**Finding the strain along [001] under uniaxial stress that gives Mn2Cu2SbAs (P4mm) a chosen transverse strain**

For Mn2Cu2SbAs (P4mm), we want the strain along [001] under uniaxial stress that gives a transverse strain of −0.7 % within 0.1 %. Calculations with PBEsol in VASP 6.6.1 settle this. Keep in mind that runs can be done only at -2.4, -1.2, +1.2 and +2.4 %.

Starting at +2.4 %, we get −1.3 %.

Because a crystal that is stretched in one direction usually shrinks across it, a value that is too low calls for +1.2 % next. This run gives −0.6 %. The result lies within the tolerance, and the search is done after two runs.